**Share of Mg replaced by Hf and the density of states near the Fermi level of MgB2 (P6/mmm)**

For MgB2 (P6/mmm), the share of Mg replaced by Hf is sought at which the density of states near the Fermi level equals 0.230 states/eV per atom, with a tolerance of 0.001 states/eV per atom. The values are obtained from calculations with PBEsol in VASP. Calculations can be performed only at the following settings: 0, 33.3, 66.7 and 100 %.

The starting point is 100 %, which gives 0.088 states/eV per atom.

Because the initial run employed an extreme setting and its result fell short of the target, the search can continue in one direction only. The setting 66.7 % is taken next and yields 0.227 states/eV per atom.

Since the previous change was in the right direction but too small, the setting is advanced to 33.3 %, where the result is 0.232 states/eV per atom.

No available setting reproduces the target of 0.230 states/eV per atom within the tolerance. It lies between the results for the neighbouring settings 33.3 % and 66.7 %, of which 33.3 % comes closer, giving 0.232 states/eV per atom. A straight line through the two results reaches the target at approximately 47 %.